Finding a crystal with a chosen band gap among films that contain cadmium

Using VASP with PBEsol, I determine which of 11 films that contain cadmium has a band gap of 0.76 eV, to within 0.05 eV, by calculating one candidate after another.

The table below lists the mean nearest-neighbour distance of each candidate, taken from earlier calculations.

\begin{tabular}{lrrr}
\hline
candidate & crystal structure & film & mean nearest-neighbour distance (Å) \\
\hline
BaCdSbF(100) & P4/nmm & 6.8 Å & 2.672 \\
CdGeSnO4(010) & – & 10 Å, Ge at the surface & 2.071 \\
Cd5Te4S(11-20) & R3m & 9.0 Å & 2.685 \\
CdSnTe2(11-20) & R-3m & 4.4 Å & 2.819 \\
CdS(110) & zinc blende & 8.3 Å & 2.472 \\
MgZnCd2S4(010) & Cm & 10.0 Å & 2.377 \\
Cd4TeSeS2(010) & Cm & 10.7 Å & 2.547 \\
Cd3Hg3TeSe2S3(10-10) & P31m & 19.3 Å & 2.555 \\
Cd5SeS4(100) & Imm2 & 6.2 Å & 2.487 \\
CdPb3Te4(100) & C2/m & 7.3 Å & 3.008 \\
CdTe(11-20) & wurtzite & 13.8 Å & 2.777 \\
\hline
\end{tabular}

Earlier results for films that contain cadmium show that those with a larger mean nearest-neighbour distance mostly have a smaller band gap. I use this to guide the choice of the next candidate.

I begin with Cd5Te4S(11-20) and obtain a band gap of 1.40 eV. With the result above the target, I go to a larger mean nearest-neighbour distance and calculate CdPb3Te4(100) (3.008 Å). It gives 0.32 eV. From a straight line through the previous two points, I expect the target at a mean nearest-neighbour distance of roughly 2.876 Å. I calculate CdSnTe2(11-20) (2.819 Å), the nearest one left, and obtain 0.78 eV. This crystal is the one I was looking for, so the search ends here.